**Matching a wanted mean nearest-neighbour distance for CoRh (R-3m) by adjusting the pressure**

We want the pressure at which CoRh (R-3m) has a mean nearest-neighbour distance of 2.5444 Å, to within 0.0030 Å. The runs use PET-OMat-S in UPET. The available settings are 0, 4, 8 and 12 GPa. There are no runs at any other setting.

First run, at 0 GPa: 2.6009 Å.

We know that pressure usually brings the atoms closer together. With the current value too high, that points to 8 GPa, and the run there gives 2.5455 Å.

That meets the target of 2.5444 Å within the tolerance, which ends the search.